# Finding a crystal with a set lattice parameter b among crystals of space group Pm that contain chlorine

Using PET-OMat-S in UPET, I calculate the lattice parameter b of one candidate at a time, looking among 9 crystals of space group Pm that contain chlorine for a value of 3.48 Å within 0.04 Å. Each candidate's mean atomic mass is known in advance. The table gives it.

| candidate | mean atomic mass (u) |
|---|---|
| Na2PH2Cl | 19 |
| LaBrCl2 | 72 |
| GeSnPb2Cl8 | 74 |
| Na2H2NCl | 16 |
| Na2SbH2Cl | 34 |
| Ce2Br3Cl3 | 78 |
| Li2SbH2Cl | 29 |
| Li2PH2Cl | 14 |
| Na2AsH2Cl | 26 |

For crystals of space group Pm that contain chlorine, earlier results show mean atomic mass and lattice parameter b mostly rising together: a higher mean atomic mass usually means a larger lattice parameter b. I pick candidates accordingly.

The first candidate is Na2PH2Cl, and its lattice parameter b comes out as 3.59 Å. The result is above the target. Next is Li2PH2Cl, whose mean atomic mass is lower at 14 u. It gives 3.46 Å. This crystal meets the target, which ends the search after two runs.